# Screening crystals that contain silicon for a particular minimum direct gap

Among 8 crystals that contain silicon, the search is for a crystal with a minimum direct gap of 1.0 eV, allowing 0.1 eV. Each candidate's minimum direct gap is computed in turn with PBE in VASP 6.6.1.

Each candidate's mean nearest-neighbour distance is known from earlier work of this kind and is shown in the following table.

| candidate | mean nearest-neighbour distance (Å) |
|---|---|
| Sc2Si3N4O3 (P-42_1m) | 1.76 |
| HfSiSn2O8 (C2) | 1.82 |
| LaAlSi2O7 (C2/m) | 1.72 |
| Si4Ge (C2/m) | 2.38 |
| LuInSi2O7 (C2) | 1.74 |
| ZrHfSi2O8 (P422) | 1.77 |
| SiO2 (P3_121) | 1.63 |
| SiC3 (P3m1) | 1.65 |

In crystals that contain silicon, as earlier calculations show, a larger mean nearest-neighbour distance mostly coincides with a smaller minimum direct gap. The search takes this tendency as its guide.

For HfSiSn2O8, the first crystal examined, the result is 3.1 eV. Since the value is too high, the next candidate should have a larger mean nearest-neighbour distance. Si4Ge, with 2.38 Å, gives 0.9 eV. This crystal fulfils the requirement, and no further candidates need to be examined.